Searching crystals that contain barium for a target elastic constant C11

We search 13 crystals that contain barium for an elastic constant C11 of 56.37 GPa, within 3.00 GPa, calculating one candidate at a time with PBEsol in GPAW.

From earlier calculations we already have the volume per atom of each candidate, and we put them in a table.

```
candidate                  volume per atom (Å³)
BaCaF4 (R-3m)                              16.4
BaLi2S2 (P-3m1)                            22.3
BaLiAs (P6_3/mmc)                          26.6
BaHgAsF (P4/nmm)                           22.8
Ba2SnS3 (P-3m1)                            29.3
BaTeS2 (P-42_1m)                           25.7
BaF2 (fluorite)                            19.5
BaGeF6 (R-3m)                              13.8
Ba2SbF (P4/mmm)                            33.8
BaLiH3 (cubic perovskite)                  12.4
BaMgC2O6 (R-3m)                            12.1
Ba2AuPtAs2 (P-6m2)                         26.2
CsBaI3 (cubic perovskite)                  58.6
```

If we look at earlier results for crystals that contain barium, a larger volume per atom mostly comes with a lower elastic constant C11. We choose the next candidate with that in mind.

We try CsBaI3 first and find 33.12 GPa. Since we're below the target, we try Ba2SnS3, with its smaller volume per atom of 29.3 Å³. It gives 81.97 GPa. Too high. We move to a larger volume per atom and take Ba2SbF, whose volume per atom is 33.8 Å³. It gives 72.59 GPa. Here the search comes up empty. The rule and the data so far tell us to look for a volume per atom between 33.8 Å³ and 58.6 Å³. We go through the remaining candidates, and none of them lies there. Of all the results, the value for Ba2SbF, 72.59 GPa, comes nearest.